We want to find the biaxial strain in the (001) plane at which the minimum direct gap of Mg2ZnO3 (I4/mmm) reaches 3.54 eV, within 0.01 eV. To answer this, we run calculations with MS2 in GPAW 26.7.0. The calculations use crystal structures that we relax beforehand with PBEsol. The calculations are possible at 0, +0.75, +1.5 and +2.25 % and at no other setting.

The search starts at +2.25 %, where the result is 3.48 eV. I start at one end of the range, and the result falls short. This leaves settings on one side only. With +1.5 %, the value becomes 3.54 eV. The result falls within the tolerance, so no further run is needed.